We search 10 crystals that contain lithium for one whose maximum zone-centre phonon frequency without LO shift equals 823 cm⁻¹ within 20 cm⁻¹. Each candidate requires a calculation with optB88-vdW, carried out in SIESTA 5.4.2. The volume per atom of each candidate is known from earlier calculations and is listed in the following table.

```
candidate	volume per atom (Å³)
Li2GaAu (F-43m)	15.2
Li2Au3H6 (C2/m)	12.2
Li2MoGeO6 (R-3)	9.9
LiMgAgSn (F-43m)	19.3
SrLiZrNbO6 (F-43m)	13.5
LiBiCl4 (C2/m)	25.0
LiMgAuSn (F-43m)	19.0
BaLiF3 (cubic perovskite)	12.9
LiMgBi (P4/nmm)	23.8
Li2GaPt (F-43m)	14.1
```

Earlier results for crystals that contain lithium show that those with a larger volume per atom mostly have a lower maximum zone-centre phonon frequency without LO shift. This guides the choice of the next candidate.

1. For BaLiF3, taken first, the result is 370 cm⁻¹.
2. Too low. We move to a smaller volume per atom and take Li2MoGeO6, whose volume per atom is 9.9 Å³. The result is 824 cm⁻¹.

This crystal is therefore the one that was sought, and the search ends here.